### Adjusting the lattice parameter a of Co (fcc) by varying the share of Co replaced by Cu

This section shows how the share of Co replaced by Cu needed for a lattice parameter a of 3.6161 Å in Co (fcc) can be found by calculation. We accept a deviation of 0.0030 Å and use EAM in LAMMPS. It should be kept in mind that runs are possible at 0, 25, 50, 75 and 100 % and at no other settings.

The first run, at 50 %, gives 3.5756 Å. Because the value is too low and one run gives no sense of direction, we make a second run, at 25 %. This gives 3.5613 Å. We moved in the wrong direction, so the next setting is 75 %, on the other side. There we find 3.5974 Å. The change went the right way but fell short. A further step, to 100 %, yields 3.6149 Å. This lies within the tolerance, and we stop the search at this point.

For reference, every run from the preceding steps is collected in the following table, in the order of execution.

| share replaced (%) | a (Å) |
|---|---|
| 50 | 3.5756 |
| 25 | 3.5613 |
| 75 | 3.5974 |
| 100 | 3.6149 |